The task is to find, among 16 crystals that contain silicon, a crystal whose mean nearest-neighbour distance is 2.424 Å to within 0.030 Å. Each candidate is calculated in turn with PET-OMAD-S, using UPET 0.3.1. To guide the choice, the table below lists the mean atomic mass of each candidate, which is already known.

```
candidate              mean atomic mass (u)
Hf2NbMoSi4 (Pmmm)                     82.27
Si4Ge2SnC3 (Imm2)                     41.23
LuNbSi2 (Pmc2_1)                      81.01
Si2Ge (C2/m)                          42.93
TiSiO4 (F-43m)                        23.32
ZrTiPd2Si4 (Pm)                       58.03
Si3Sn (I-42d)                         50.74
Ta3Al2Si2C3 (R3m)                     68.90
SiGe2Pb3 (P3m1)                      132.49
RuSi (rock salt)                      64.58
CoNiSi2 (P2_1)                        43.45
TaSi2 (P6/mmm)                        79.04
HfTiMo2Si4 (C2/m)                     66.32
Ba4Mg2In2Si3Ge (Fmm2)                 82.04
Li4Al4Si3Ge (P-43m)                   24.38
Si4C (R-3m)                           24.87
```

Among crystals that contain silicon, earlier results show that the mean nearest-neighbour distance is mostly larger when the mean atomic mass is higher, which gives us a sensible order in which to test the candidates. We begin the search with Ba4Mg2In2Si3Ge, obtaining a mean nearest-neighbour distance of 2.945 Å. The result lies above the target. Following the rule of thumb, we pick a crystal whose mean atomic mass is lower, namely Si4Ge2SnC3 (41.23 u), and obtain 2.041 Å. From the last two results, a linear estimate gives a mean atomic mass of roughly 58.52 u. Among the candidates left, ZrTiPd2Si4 is nearest with 58.03 u. The result is 2.452 Å. This matches the target of 2.424 Å, so the search stops after three runs.